## Si3Ge4Sn2C (P3m1): adjusting the pressure to reach a given lattice parameter a

In this exercise we ask at which pressure the lattice parameter a of Si3Ge4Sn2C (P3m1) reaches 3.863 Å, within 0.008 Å. We answer the question with PBE calculations in VASP 6.6.1. Keep in mind that runs are available only at 0, 2, 4 and 8 GPa, so the answer has to be one of these values.

We begin with a run at 2 GPa, which gives 3.904 Å. Since the value is too high and pressure usually shortens the lattice parameters, there is no need to test settings on the other side. The next run, at 4 GPa, produces 3.864 Å. That is close enough to the target of 3.863 Å, and the search stops after two runs.